Solving for the strain along [001] under uniaxial stress at which NbFePb2O6 (P4/mmm) reaches a target volume per atom

We seek the strain along [001] under uniaxial stress at which NbFePb2O6 (P4/mmm) has a volume per atom of 12.349 Å³, within 0.010 Å³. The calculations use PBEsol in VASP. We can run the calculation at -0.8, 0, +0.8 and +1.6 %, and at no other setting.

We start at 0 %. The result is 12.367 Å³.

The value so far is too high. We know that stretching a crystal usually gives it more volume. The next setting is therefore -0.8 %. It gives 12.317 Å³.

The target 12.349 Å³ lies between the results for -0.8 % and 0 %. No setting exists between these two. Neither result is within the tolerance. The best available is 0 %, giving 12.367 Å³. A line through both results meets the target at roughly -0.29 %.